At which biaxial strain in the (11-20) plane does the minimum direct gap of LuYO3 (P3m1) reach 4.36 eV, within 0.01 eV? We answer this with calculations using PBE in Quantum ESPRESSO. Runs are available at -2, -1, 0, +1 and +2 % and at no other settings.

To begin, we try +1 %. The result is 4.22 eV. Since the value is too low and one run gives no direction, we probe at −1 %. This gives 4.36 eV. That result is close enough to 4.36 eV, and we can stop.